Finding the share of Si replaced by Ge at which TiSi2 (Cmcm) reaches a target lattice parameter a

This search varies the share of Si replaced by Ge for TiSi2 (Cmcm) until its lattice parameter a comes within 0.0010 Å of 3.5232 Å. Each run uses PBEsol in VASP. Runs are possible only at 0, 5, 12.5 and 25 %.

We start at 25 % and get 3.5413 Å. The opening run takes an extreme setting. Its value comes out too high, so only the settings on one side stay in play. Next is 5 %, which gives 3.5229 Å. This meets the target of 3.5232 Å within the tolerance, and the search stops.